The target is a maximum zone-centre phonon frequency without LO shift of 204.7 cm⁻¹, within 10.0 cm⁻¹. There are 9 crystals that contain bromine to choose from. Each is calculated in turn with SevenNet-l3i5 in SevenNet 0.13.0.

Earlier calculations give the volume per atom of each candidate. The table lists these values.

| candidate | volume per atom (Å³) |
|---|---|
| Cs4NbAlBr12 (R-3m) | 40.2 |
| Cu2BrN (P-4m2) | 16.9 |
| K2OsBrCl5 (I4mm) | 28.7 |
| Bi4AsBrO4 (C2/m) | 20.3 |
| Tl6Br5Cl (C2/m) | 32.8 |
| K5Br4Cl (I4/mmm) | 36.8 |
| La3Se4Br (C2/m) | 32.5 |
| Na2Ge2Br3Cl3 (P-4m2) | 30.8 |
| KTlBr2 (P-3m1) | 38.7 |

For crystals that contain bromine, earlier results link the volume per atom and the maximum zone-centre phonon frequency without LO shift. A larger volume per atom mostly means a lower maximum zone-centre phonon frequency without LO shift. The choice of candidates follows this rule.

The first candidate is Cu2BrN. Its maximum zone-centre phonon frequency without LO shift comes out at 526.3 cm⁻¹. The result is above the target. The next choice is La3Se4Br, with a larger volume per atom of 32.5 Å³. It gives 203.8 cm⁻¹. This crystal is the one we looked for. The search ends here.